# Matching a set electron affinity within a group of films with (001) faces that contain oxygen

We search 12 films with (001) faces that contain oxygen for an electron affinity of 3.16 eV, within 0.10 eV. Each candidate needs its own calculation. These use r2SCAN+rVV10 in VASP 6.6.1. The crystal structures were relaxed beforehand with r2SCAN. Previous calculations provide the band gap for all candidates. They are listed in the following table.

| candidate | crystal structure | film | band gap (eV) |
|---|---|---|---|
| ScNbO4(001) | P2/c | 10.1 Å | 3.5 |
| MoO2(001) | Fd-3m | 8.1 Å | 0.2 |
| SiO2(001) | rutile | 9.4 Å | 3.3 |
| CaMoO4(001) | I4_1/a | 11.3 Å | 3.7 |
| MgSiO3(001) | C2/c | 4.9 Å | 4.0 |
| SnO2(001) | Fd-3m | 8.9 Å | 1.6 |
| HfMoN2O2(001) | C2/m | 13.0 Å | 1.5 |
| TiO2(001) | rutile | 7.4 Å | 1.9 |
| HfSnO4(001) | P2_1/c | 10.7 Å | 3.0 |
| CsReO4(001) | I4_1/amd | 14.7 Å | 4.5 |
| MgHf2O5(001) | Cmcm | 5.2 Å | 3.8 |
| NaReO4(001) | I4_1/a | 11.5 Å | 3.8 |

Earlier results for films with (001) faces that contain oxygen show a trend. Those with a larger band gap mostly have a smaller electron affinity. We use this to choose the next candidate.

First comes MoO2(001). The calculated electron affinity is 4.16 eV.

The result is above the target. The next candidate should have a larger band gap. We take HfMoN2O2(001), whose band gap is 1.5 eV. It gives 5.85 eV.

Against the rule of thumb, HfMoN2O2(001) moved the result away from the target. So the band gap does not explain everything. The search continues. We are above the target. Next is CsReO4(001), with a larger band gap of 4.5 eV. Its result is 3.19 eV.

The result is close enough to the target. This crystal is the answer.